## Matching a required density within crystals that contain bismuth

There are 17 crystals that contain bismuth to choose from, and the goal is a density of 4.44 g/cm³ within 0.20 g/cm³. Candidates are calculated in turn with PBE in Quantum ESPRESSO.

The mean atomic mass is already known for every candidate and is listed below.

\begin{tabular}{lrr}
\hline
candidate & structure & mean atomic mass (u) \\
\hline
GaIn3Bi4 & P-43m & 156.3 \\
BaLaBi2Sb2 & Cm & 156.3 \\
ScPb2BiO6 & Fm-3m & 76.4 \\
Ba2PbBiO6 & C2/m & 78.7 \\
Be6BiAsP2 & Fmm2 & 40.0 \\
Sr2VBiO6 & I4/m & 53.1 \\
LaGa2BiO6 & P4/mmm & 58.3 \\
GaInBi2O6 & P-6m2 & 69.8 \\
AlBiO4 & P3\_221 & 50.0 \\
Zn2PbBiP & P4mm & 115.6 \\
AlBiO3 & R3c & 56.8 \\
NbBiO4 & Cmmm & 61.0 \\
Sr2RuBiO6 & P4/mmm & 58.1 \\
Bi2TeO2 & I4/mmm & 115.5 \\
NiBi4 & P4/nbm & 178.9 \\
NaBiO2 & P6\_3/mmc & 66.0 \\
Li2BiSbF12 & P-1 & 35.8 \\
\hline
\end{tabular}

In earlier results for crystals that contain bismuth, the mean atomic mass and the density mostly rise together. A higher mean atomic mass therefore points to a higher density, and that guides the choice.

I started with Ba2PbBiO6 and got a density of 7.80 g/cm³. The last result lies above the target. Going to a lower mean atomic mass, the choice is Li2BiSbF12 with 35.8 u, giving 3.99 g/cm³. Drawing a straight line through the last two results gives a mean atomic mass of roughly 40.9 u. The closest remaining match is Be6BiAsP2 at 40.0 u, with a result of 4.39 g/cm³. With this result inside the tolerance, the search is complete after three runs.